Target transverse speed of sound 1.76 km/s, tolerance 0.08 km/s, among 14 crystals of space group C2. Calculations one candidate at a time, PET-OMat-S in UPET.

Candidates and their volume per atom from prior calculations:

```
candidate       volume per atom (Å³)
GaIn3Hg2Se8                     29.9
Cd4P6ICl                        24.1
Mg3Zn3Ga4N8                     12.2
TiTaSi3Ge                       14.9
Hf2Si3Ge                        16.7
TaAl2W3Mo2                      15.9
TaVMo8Si3Ge3                    14.8
HfAg2WO6                        16.9
Cd2Sn2AsP3                      27.0
Al3GaOs2                        14.3
Mg2Hg2GePb3As8                  29.6
In2CuAuSn6                      25.3
Zr2HfTiSi4Ge4                   16.9
Ga3InHg2Se8                     28.2
```

Guide for the search: in crystals of space group C2, earlier results pair a larger volume per atom mostly with a lower transverse speed of sound. The first candidate, Zr2HfTiSi4Ge4, gives 3.51 km/s. A larger volume per atom should lower the result. Candidate Mg2Hg2GePb3As8 (29.6 Å³) gives 1.72 km/s. That matches the target within tolerance. The search ends with this crystal.